We are looking for a density of states near the Fermi level of 0.937 states/eV per atom, within 0.020 states/eV per atom, among 11 crystals that contain ruthenium. The density of states near the Fermi level is calculated for one crystal at a time, with PBE in SIESTA 5.4.2.

We start from the mean nearest-neighbour distance of the candidates, which earlier calculations provide:

```
candidate  structure  mean nearest-neighbour distance (Å)
AlRu2W       Heusler                                 2.66
NbAlCoRu        P4mm                                 2.62
Co2Cu2Ru      I4/mmm                                 2.49
IrRuSi2       P4/mmm                                 2.57
KScRu2O6      P4/mmm                                 2.09
TiGaRu2       P4/mmm                                 2.65
Al2CoRu       P4/mmm                                 2.55
Pt2Ru           Immm                                 2.73
TaRuWMo        F-43m                                 2.75
RuWN2           P3m1                                 2.03
TiCuRu2       P4/mmm                                 2.62
```

To choose the next candidate, we use a trend from earlier results for crystals that contain ruthenium: where the mean nearest-neighbour distance is larger, the density of states near the Fermi level is mostly higher too. As a first try we take RuWN2. The calculated density of states near the Fermi level is 0.611 states/eV per atom. Being below the target, the result points to a larger mean nearest-neighbour distance. For KScRu2O6 (mean nearest-neighbour distance 2.09 Å), the calculation gave 0.619 states/eV per atom. This is too low, so a crystal with a larger mean nearest-neighbour distance is chosen next: Co2Cu2Ru, with a mean nearest-neighbour distance of 2.49 Å. It gives 1.050 states/eV per atom. The search ends without finding a suitable crystal. By our rule and the values computed so far, the mean nearest-neighbour distance should lie between 2.09 Å and 2.49 Å, yet none of the remaining candidates falls there. The closest result was for Co2Cu2Ru, which gave 1.050 states/eV per atom.